Selecting from crystals of three elements by their mean nearest-neighbour distances

The search concerns 9 crystals of three elements, and the goal is a mean nearest-neighbour distance of 2.665 Å, within 0.030 Å. With SevenNet-l3i5 in SevenNet, the candidates are calculated one at a time. For every candidate the mean atomic mass is known in advance. The values are given below.

| candidate | structure | mean atomic mass (u) |
|---|---|---|
| Fe3Se2S | P-6m2 | 60 |
| ZnCd2F6 | P-3m1 | 45 |
| B7SbN6 | I-4m2 | 20 |
| La3Re2O10 | C2/m | 63 |
| InNiAu | P6_3/mmc | 123 |
| Ti7NbC4 | R3m | 40 |
| Ga3InO6 | Cm | 42 |
| ZrGe3O8 | Amm2 | 36 |
| Mg2Cu3Au | R-3m | 73 |

For crystals of three elements, earlier results link a higher mean atomic mass to a larger mean nearest-neighbour distance in most cases. The choice of the next candidate follows this rule.

We begin with Ga3InO6, which gives 1.907 Å.

The result lies below the target. The next candidate therefore has a higher mean atomic mass, namely InNiAu at 123 u, and gives 2.679 Å.

The crystal sought is therefore this one, found within the tolerance of the target after two runs.